# Tuning the volume per atom of GaP (zinc blende) through the pressure

Using r2SCAN in GPAW, we determine the pressure at which GaP (zinc blende) attains a volume per atom of 20.324 Å³, to within 0.020 Å³. We compute this quantity only at 0, 0.5, 1 and 1.5 GPa.

We start at 0 GPa and obtain 20.556 Å³. With the current value too high, we turn to 1 GPa, because pressure lowers the volume per atom. This run yields 20.334 Å³. This run satisfies the tolerance and completes the search.